We want to find, among 13 arsenic-doped crystals that contain phosphorus, one with a change in volume per atom of 0.57 %, give or take 0.07 %. Candidates are calculated one after another with PBEsol in the unnamed plane-wave code. The table below lists the distance to the site's neighbours for each candidate, taken from earlier calculations.

| candidate | crystal structure | defect | mean distance to neighbours (Å) |
|---|---|---|---|
| InP | wurtzite | As-doped, cell of 36 atoms | 2.610 |
| Sc2BiP | P6_3/mmc | As-doped, cell of 32 atoms | 2.820 |
| GaP | wurtzite | As-doped, cell of 48 atoms | 2.497 |
| WP2 | C2/m | As-doped, cell of 36 atoms | 2.668 |
| ZrFe4P2 | P4_2/mnm | As-doped, cell of 28 atoms | 2.323 |
| CaP | P-62m | As-doped, cell of 72 atoms | 2.415 |
| GaInP2 | Cm | As-doped, cell of 36 atoms | 2.446 |
| MnNiP | P-62m | As-doped, cell of 27 atoms | 2.431 |
| KPH2O4 | Fdd2 | As-doped, cell of 32 atoms | 1.704 |
| CuPN2 | I-42d | As-doped, cell of 40 atoms | 1.800 |
| CuAg2PSe4 | I-4 | As-doped, cell of 40 atoms | 2.412 |
| Pd3P | Pnma | As-doped, cell of 32 atoms | 2.477 |
| SrPdP | P6_3/mmc | As-doped, cell of 24 atoms | 2.460 |

Previous results for arsenic-doped crystals that contain phosphorus point to a trend: a larger distance to the site's neighbours mostly comes with a smaller change in volume per atom. The search follows this trend.

A first calculation, for As-doped GaInP2, yields a change in volume per atom of 0.72 %. Too high, then, so we look for a larger distance to the site's neighbours and pick As-doped GaP (2.497 Å). The result is 0.86 %. The result for As-doped GaP has moved away from the target, against the rule of thumb, so the distance to the site's neighbours is clearly not all that counts. The search continues. Since the value is too high, a crystal with a larger distance to the site's neighbours comes next. That is As-doped InP, at 2.610 Å, and it yields 0.59 %. That matches the target of 0.57 %, and the search stops after three runs.